### Crystals with the fluorite structure with a prescribed minimum optical phonon frequency

This entry seeks, among 13 crystals with the fluorite structure, one with a minimum optical phonon frequency of 1140.21 cm⁻¹, within 40.00 cm⁻¹. The minimum optical phonon frequency is calculated for one candidate at a time with PBEsol in Quantum ESPRESSO.

From earlier calculations, the bulk modulus of every candidate is already known:

| candidate | bulk modulus (GPa) |
|---|---|
| SrF2 | 72.9 |
| GePb2 | 46.7 |
| BaF2 | 61.1 |
| SrBr2 | 31.6 |
| HgF2 | 101.6 |
| SiPb2 | 47.2 |
| CaF2 | 87.0 |
| CaBr2 | 36.0 |
| VH2 | 190.5 |
| ScH2 | 103.0 |
| TiAl2 | 75.5 |
| NbH2 | 192.7 |
| NiCu2 | 137.8 |

Among crystals with the fluorite structure, a higher bulk modulus has mostly gone with a higher minimum optical phonon frequency in earlier results, and the search uses this to choose.

ScH2 comes first. Its minimum optical phonon frequency is 1026.23 cm⁻¹.

With the result too low, NiCu2 is chosen for its higher bulk modulus of 137.8 GPa. It returns 190.55 cm⁻¹.

Against expectation, the result for NiCu2 moves away from the target, so bulk modulus is not the only influence. With the result too low, NbH2 is chosen for its higher bulk modulus of 192.7 GPa. It returns 1117.00 cm⁻¹.

This crystal matches the target of 1140.21 cm⁻¹ and is the one that was looked for. The search ends after three runs.